Using PBE in VASP, we search for the biaxial strain in the (0001) plane at which the volume per atom of InN (wurtzite) lies within 0.1 Å³ of 15.8 Å³. We are restricted to the settings -1.5, 0, +1.5 and +3 %, and no other runs can be performed.

A first calculation at 0 % yields 16.1 Å³. At this stage the value is too high. It is known that stretching a crystal usually gives it more volume, and so the setting -1.5 % should bring the value closer to the target. The run gives 15.8 Å³. The result is within the tolerance of the target, so we stop here, having made two runs.